The question for this entry: which of 9 films with (010) faces has a work function of 4.940 eV, within 0.050 eV? We calculate the work function with PBEsol in SIESTA 5.4.2, one candidate at a time. From earlier calculations we already know the mean nearest-neighbour distance of every candidate. Here they are:

```
candidate,crystal structure,film,mean nearest-neighbour distance (Å)
TiVSi4(010),Amm2,5.2 Å,2.479
LiBi2(010),Cmcm,15.3 Å,3.155
FeNiF4(010),Cmmm,6.7 Å,2.007
InPb(010),C2/m,10.3 Å,3.256
Cu2AuSn(010),Cmcm,9.6 Å,2.641
PtSi(010),Pnma,9.1 Å,2.388
InS(010),Pnnm,16.0 Å,2.588
InCd3(010),Immm,5.5 Å,2.947
Ni2Pt(010),P2_1/m,5.3 Å,2.428
```

Earlier results tell us that for films with (010) faces, the work function is mostly smaller when the mean nearest-neighbour distance is larger. That guides the choice here.

1. For InS(010), the first candidate, the work function is 4.245 eV.
2. That is too low, so next we take a crystal with a smaller mean nearest-neighbour distance: FeNiF4(010), whose mean nearest-neighbour distance is 2.007 Å. It gives 5.400 eV.
3. Too high. The next candidate is PtSi(010), with a larger mean nearest-neighbour distance of 2.388 Å, and it gives 4.974 eV.

This is close enough: PtSi(010) gives 4.974 eV.